My aim is a crystal among 9 crystals that contain strontium with a formation energy of -3.29 eV/atom, give or take 0.10 eV/atom. I run PBE calculations in SIESTA for one candidate after another.

The table below gives the volume per atom of each candidate, as known from earlier calculations.

| candidate | structure | volume per atom (Å³) |
|---|---|---|
| Sr2HfSnO6 | Pmna | 14.021 |
| SrZr2PbO6 | P4/mmm | 14.636 |
| SrZrGa2Pb2 | Amm2 | 27.558 |
| SrMgF4 | R-3m | 13.739 |
| SrZn5 | P6/mmm | 17.823 |
| SrTi2PbO6 | P4mm | 12.534 |
| Sr2HfO4 | I4/mmm | 15.555 |
| SrMgCuBi2 | P3m1 | 30.018 |
| SrCaW2S6 | P4/mmm | 21.524 |

To choose the next candidate, I relied on earlier results for crystals that contain strontium: in these, a larger volume per atom mostly comes with a higher formation energy.

1. First I calculated SrMgF4, and the formation energy is -3.70 eV/atom.
2. The value is below the target. I therefore chose Sr2HfO4, with its larger volume per atom of 15.555 Å³, and got -3.36 eV/atom.

This crystal is the one that matches the target of -3.29 eV/atom, so the search is complete.